Choice of a crystal with a prescribed effective electron mass from crystals that contain antimony

Which of 12 crystals that contain antimony comes to an effective electron mass of 0.725 mₑ, within 0.020 mₑ? Calculations with PBEsol in CP2K, made one candidate at a time, answer this.

I list below the minimum direct gap of the candidates, as known from earlier calculations.

| candidate | structure | minimum direct gap (eV) |
|---|---|---|
| Na3SbO4 | I-43m | 2.37 |
| Cd2Sb2O7 | C2/m | 1.04 |
| Al5SbAs4 | R3m | 0.61 |
| KSb | P2_1/c | 0.63 |
| NaSbO3 | Cmcm | 0.91 |
| La2TaSbO8 | Cm | 3.40 |
| B4SbAsP2 | Pmm2 | 0.73 |
| Al2SbAs | P-4m2 | 0.68 |
| AuSbO2 | P3m1 | 1.13 |
| Al2GaSbAs2 | I-4m2 | 0.73 |
| Al4Sb2AsP | Cm | 0.94 |
| K2NbSbO6 | P4/mmm | 1.14 |

For crystals that contain antimony, earlier results indicate that the effective electron mass is mostly larger where the minimum direct gap is larger. I chose the candidates accordingly.

I began with KSb, which gave 0.381 mₑ. With the result too low, a larger minimum direct gap was called for, and AuSbO2 (1.13 eV) came next, giving 0.720 mₑ. That places the crystal within the tolerance, and the search among the candidates ended there.